Which biaxial strain in the (001) plane gives NaLuO2 (I4_1/amd) a band gap of 3.576 eV, allowing 0.007 eV? The answer comes from calculations with PBEsol, run in FLEUR. The geometries are those obtained by relaxing each crystal with PBE. Runs can only be done at 0, +0.75, +1.5 and +2.25 %. Nothing in between is available.

At 0 %, the first calculation yields 3.708 eV. With the first run at an extreme setting giving too high a value, there was only one way to go, and +0.75 % was run next, giving 3.685 eV. Not far enough yet, so the search moves on to +1.5 %, which gives 3.635 eV. A straight line through the two latest runs crosses the target at about +2.38 %. The run at +2.25 %, nearest to this, gives 3.578 eV. This lies within the tolerance, and the search ends.

The following table summarizes every run so far, in chronological order.

```
strain (%)  band gap (eV)
0                   3.708
0.75                3.685
1.5                 3.635
2.25                3.578
```